Search among crystals of space group Pm that contain carbon for a target maximum zone-centre phonon frequency without LO shift

Calculations with PET-MAD-S 1.6 in UPET 0.3.1 are made for one candidate at a time, to find which of 15 crystals of space group Pm that contain carbon has a maximum zone-centre phonon frequency without LO shift of 1409 cm⁻¹ within 30 cm⁻¹.

The bulk modulus of each candidate is known from earlier calculations and is listed below.

| candidate | bulk modulus (GPa) |
|---|---|
| Si3Ge2SnC2 | 110.4 |
| Hf2TiCN2 | 230.4 |
| TiNb5W2C4 | 226.8 |
| Ta2WCN2 | 294.2 |
| HfSiC2 | 174.9 |
| Hf2TaCN2 | 236.6 |
| Nb3GeSnC3 | 102.9 |
| Ga5In3C6 | 109.3 |
| Li2SeC2SN2 | 15.7 |
| Ge5C3 | 129.1 |
| NbMo3C2N2 | 292.9 |
| ZrSi5Ge4C2 | 91.6 |
| Si2Ge9C5 | 80.0 |
| Si5GeSnC5 | 168.0 |
| Si5C7 | 221.1 |

The choice is guided by earlier results for crystals of space group Pm that contain carbon, in which those with a higher bulk modulus mostly have a lower maximum zone-centre phonon frequency without LO shift.

For Si3Ge2SnC2, taken first, the maximum zone-centre phonon frequency without LO shift is found to be 814 cm⁻¹. As the value is too low, Si2Ge9C5 is calculated next, its bulk modulus being lower at 80.0 GPa. The result is 1429 cm⁻¹. The crystal sought is thus found after two runs.